## Computational screening of films that contain silicon by work function

One at a time, 9 films that contain silicon are calculated with PBEsol in Quantum ESPRESSO until one gives a work function of 4.016 eV within 0.030 eV.

Previously calculated values of the mean nearest-neighbour distance for all candidates are collected in the table that follows.

| candidate | crystal structure | film | mean nearest-neighbour distance (Å) |
|---|---|---|---|
| SrSi2(001) | P4_332 | 6.5 Å | 2.6066 |
| TiCoSi(010) | Pnma | 5.5 Å | 2.3422 |
| LaRu3SiSb(11-20) | P-6m2 | 5.7 Å | 2.5530 |
| ZrHfSi2(010) | Pmc2_1 | 15.7 Å | 2.5604 |
| TiVSi4(110) | F222 | 8.1 Å | 2.4542 |
| TiIrSi2(010) | P2_1/m | 6.0 Å | 2.4054 |
| Hf2Si3Ge(100) | C2 | 6.6 Å | 2.6301 |
| HfTiSi4(001) | P2/c | 6.0 Å | 2.4872 |
| CoNiSi2Ge2(11-20) | R-3m | 3.9 Å | 2.2776 |

The choice of candidates relies on a trend from earlier results for films that contain silicon: a larger mean nearest-neighbour distance mostly goes with a smaller work function.

First in line is TiIrSi2(010), with a work function of 4.715 eV. Next is SrSi2(001), whose mean nearest-neighbour distance of 2.6066 Å is larger. Its result is 3.446 eV. Next comes HfTiSi4(001), whose mean nearest-neighbour distance of 2.4872 Å is closest to the linear estimate of 2.5162 Å. Its result is 4.665 eV. From a straight line through the two latest points, the target lies near a mean nearest-neighbour distance of 2.5508 Å. We calculate LaRu3SiSb(11-20), at 2.5530 Å, and obtain 3.996 eV. This crystal is the one sought, and the search ends after four runs.